# Which of the crystals that contain tantalum has the wanted density of states near the Fermi level

We search 8 crystals that contain tantalum for one with a density of states near the Fermi level of 0.42 states/eV per atom. A deviation of up to 0.02 states/eV per atom is accepted. Each candidate is calculated in turn with PBE in ABINIT. The geometries come from an earlier relaxation with r2SCAN, a separate method.

The table below lists the mean atomic mass of each candidate. These values are already known.

| candidate | mean atomic mass (u) |
|---|---|
| HfTa2SiC2 (P-3m1) | 99 |
| TiTa3Mo4 (Cmm2) | 122 |
| TaNbRu6 (P4/mmm) | 110 |
| Ba2TiTaO6 (P4/mmm) | 60 |
| TaSi2C3 (P3m1) | 46 |
| TaNb2CN2 (P-6m2) | 68 |
| TaSiC2 (R3m) | 58 |
| TaMo3N4 (P-6m2) | 66 |

For crystals that contain tantalum, earlier results link mean atomic mass and density of states near the Fermi level. When the mean atomic mass is higher, the density of states near the Fermi level is mostly higher as well. This guides the search. The search begins with TiTa3Mo4, which gives 0.94 states/eV per atom. Since the result is too high, the next candidate has a lower mean atomic mass. It is TaNb2CN2, whose mean atomic mass is 68 u. The calculation gives 0.41 states/eV per atom. The value meets the target of 0.42 states/eV per atom. The search ends with this crystal.